## Search for the strain along [010] under uniaxial stress that sets the volume per atom of CsSrBr3 (Pnma)

This section searches for the strain along [010] under uniaxial stress that gives CsSrBr3 (Pnma) a volume per atom of 39.330 Å³, with a tolerance of 0.020 Å³. All runs use PET-OMAD-S, as implemented in UPET 0.3.1. Calculations are available only at -2.25, -1.5, -0.75 and 0 %.

The search begins at 0 %, with a result of 39.432 Å³. It is known that stretching a crystal usually gives it more volume. With the value so far too high, the search moves to -1.5 %, which yields 39.222 Å³. A straight line through the two latest runs meets the target at roughly -0.73 %. The next run is therefore at -0.75 %, the nearest available setting, giving 39.340 Å³. The target value 39.330 Å³ is reached within the tolerance, which ends the search.

The table below lists all runs described above, in the order in which they were performed.

| strain (%) | volume per atom (Å³) |
|---|---|
| 0 | 39.432 |
| -1.5 | 39.222 |
| -0.75 | 39.340 |